**Which pressure brings the band gap of MgPbSeS (R3m) to its target value**

For MgPbSeS (R3m) we set out to find the pressure at which its band gap reaches 1.95 eV, within 0.01 eV, by calculation with r2SCAN+rVV10 in the unnamed code. The set of settings we were able to run comprises 0, 2, 4 and 6 GPa and nothing else.

Our starting point was 0 GPa, where the calculation gave 1.99 eV.

After the first run, made at an extreme of the range, came out too high, the direction of the search was fixed, and the following run at 4 GPa produced 1.86 eV.

Drawing a straight line through the two most recent results puts the target near 1.2 GPa. We therefore chose 2 GPa, which is as close as the settings allow, and found 1.93 eV.

The search ended without a setting that meets the tolerance. The target of 1.95 eV lies between the results for the neighbouring settings 0 GPa and 2 GPa, but neither comes close enough, and the nearer of the two is 2 GPa with 1.93 eV. A straight line between the two results reaches the target at about 1.3 GPa.